**Finding a crystal with a wanted density among crystals that contain sulfur**

This search goes through 14 crystals that contain sulfur looking for a density of 4.044 g/cm³ within 0.100 g/cm³. The density of each candidate comes from a separate r2SCAN+D3(BJ) calculation in VASP 6.6.1.

For every candidate the mean atomic mass is known in advance, as shown here.

```
candidate    structure  mean atomic mass (u)
Bi2Se2S           R-3m                   122
ZrHfSnS6          P3m1                    65
W3MoSeS7            Pm                    79
Ga4Au4Se7S        P3m1                   103
GaSb3Te2S4          Cm                    82
MnS2               P-1                    40
TiSeS            P-3m1                    53
Hf2SnTeS5         P3m1                    85
GeS2          P6_3/mmc                    46
WSnSeS3           P3m1                    80
Ga5In3Se6S2       P3m1                    77
HfPt2S6          P-31m                    85
Pt5TeSe8S         P3m1                   118
VS4               C2/c                    36
```

Previous results for crystals that contain sulfur show density mostly increasing with mean atomic mass, so the candidates are chosen with that in mind.

1. Our first calculation is for Hf2SnTeS5, with a result of 5.935 g/cm³.
2. The result is above the target. Next is TiSeS, whose mean atomic mass is lower at 53 u, and it comes out at 4.323 g/cm³.
3. Drawing a straight line through the two latest results, we expect the target near a mean atomic mass of 47 u. The closest remaining candidate is GeS2 (46 u), which gives 4.071 g/cm³.

This crystal meets the target within the tolerance. The search took three runs in total.